The biaxial strain in the (001) plane at which the mean nearest-neighbour distance of SiGe (zinc blende) reaches 2.428 Å, within 0.002 Å, is determined from PBE calculations performed with CP2K 2026.2. No settings other than -1.5, -0.75, 0, +0.75 and +1.5 % were available for the calculations.

An initial run at −0.75 % yields 2.420 Å.

The value obtained so far was too low. Since stretching a crystal usually moves its atoms apart, the search was moved to +0.75 %, where 2.436 Å was obtained.

The target is estimated at roughly 0.00 % by a straight line through the last two points. The calculation is performed at the nearest available setting, 0 %, giving 2.428 Å.

With this value, the target of 2.428 Å is reached within the tolerance after three runs, and the search was stopped.